# Search over biaxial strain in the (0001) plane for a target volume per atom of WSe2 (P6_3/mmc)

The question addressed is at which biaxial strain in the (0001) plane the volume per atom of WSe2 (P6_3/mmc) reaches 20.1 Å³, within 0.1 Å³. This is answered by GFN1-xTB calculations in tblite. Runs are possible at 0, +1.5, +3 and +4.5 % and at no other settings.

A first run was made at 0 %, giving 18.9 Å³. Because stretching a crystal usually gives it more volume, a value that is too low indicates on which side the next setting should lie. The run is therefore made with +3 %. It gives 19.8 Å³. According to a straight line through the last two points, the target lies at about +4.0 %. A run at the nearest setting, +4.5 %, yielded 20.3 Å³. With +4.5 %, the closest result of 20.3 Å³ is obtained, but it is not within the tolerance. The target of 20.1 Å³ is enclosed by the results for the neighbouring settings +3 % and +4.5 %. If a straight line is drawn between these two results, the target is reached at about +3.9 %.